This section searches 12 crystals of space group P4/mmm for one with a shear modulus of 66.2 GPa. A deviation of 3.0 GPa is allowed. Each candidate is calculated separately with PBEsol in VASP.

Earlier calculations provide the mean nearest-neighbour distance of all candidates. These values are listed below.

```
candidate  mean nearest-neighbour distance (Å)
Al5Ni4Pt                                  2.50
NaTi2BiO6                                 2.07
InNiAu2                                   2.83
FePdPt2                                   2.72
NbPtRu2                                   2.73
K3I2Br                                    3.57
Li5HfAs2N                                 2.23
AlCoCu2                                   2.47
CuRh                                      2.60
K2IBr                                     3.41
CsLiF2                                    2.73
CoRuSi2                                   2.43
```

Earlier results for crystals of space group P4/mmm show a trend. Those with a larger mean nearest-neighbour distance mostly have a lower shear modulus. We use this to guide the choice.

The first crystal to be calculated is AlCoCu2. It gives 79.0 GPa.

This result is too high. So the next candidate should have a larger mean nearest-neighbour distance. I chose CuRh, with a mean nearest-neighbour distance of 2.60 Å. It gives 65.1 GPa.

The target is met by CuRh, with 65.1 GPa. It took two runs to get there.